## Tuning the lattice parameter c of InTe (I4/mcm) by share of In replaced by Ga

Aim: to find the share of In replaced by Ga at which the lattice parameter c of InTe (I4/mcm) reaches 7.17 Å, within 0.01 Å. Method: PBE calculations in GPAW. The protocol allows calculations at 0, 25, 50, 75 and 100 % and at no intermediate or further settings.

Run 1, at 0 %, gives 7.20 Å. The first run used an end setting of the range and its result was too high, so only settings on one side remain. The next is 50 %, which gives 6.99 Å.

The target is bracketed by the runs at 0 % and 50 %. A run at 25 %, inside that range, gives 7.17 Å. The value is within the tolerance, which ends the search after three runs.